Choosing the share of Pd replaced by Li that gives Ni2Pd4Ge3 (Amm2) a target lattice parameter a

We want the share of Pd replaced by Li that brings the lattice parameter a of Ni2Pd4Ge3 (Amm2) to 3.092 Å, with a tolerance of 0.020 Å. To find it, we run calculations with PBEsol in VASP at several settings. For this exercise, a calculation can be done at 0, 6.25, 12.5 and 25 %, but not in between or beyond these values.

We start at 6.25 %. The result is 3.436 Å. That is too high. From one run we cannot tell which way to go, so we try 25 % next. It gives 3.091 Å. This meets the target of 3.092 Å within the tolerance, which took two runs in all. To hit 3.092 Å exactly, interpolation between the runs suggests a setting of about 24.95 %.